**Locating the biaxial strain in the (001) plane at which Ni2Cu (I4/mmm) attains a required volume per atom**

At which biaxial strain in the (001) plane does the volume per atom of Ni2Cu (I4/mmm) come to 11.45 Å³ within 0.01 Å³? This was determined from a series of MACE-MPA-0 calculations performed with MACE 0.3.16. Runs are available at -1, 0, +1 and +2 % and at no other settings.

At 0 %, the calculated value is 11.28 Å³.

Because stretching a crystal usually gives it more volume, a result that is too low points towards +1 %. The calculation at that setting gives 11.37 Å³.

A linear estimate based on the last two points places the target near +1.9 %. We therefore ran at +2 %, the closest setting available, and obtained 11.45 Å³.

This lies within the tolerance, and the search ends here.

The runs discussed in this section are tabulated below in order of execution.

```json
[
  {"strain (%)": 0, "volume per atom (Å³)": 11.28},
  {"strain (%)": 1, "volume per atom (Å³)": 11.37},
  {"strain (%)": 2, "volume per atom (Å³)": 11.45}
]
```